Ru (hcp): which thickness of a film with (10-10) faces gives a mean nearest-neighbour distance of 2.551 Å, to within 0.002 Å? Calculations with LDA in Quantum ESPRESSO 7.5 should answer this. Calculations are limited to the settings 4.6, 7, 9.3 and 11.6 Å.

Starting at 7 Å gives 2.579 Å.

That is above the target. With only one point the direction is unclear, so a second run at 4.6 Å, giving 2.550 Å.

That meets the target of 2.551 Å within tolerance. No further runs needed.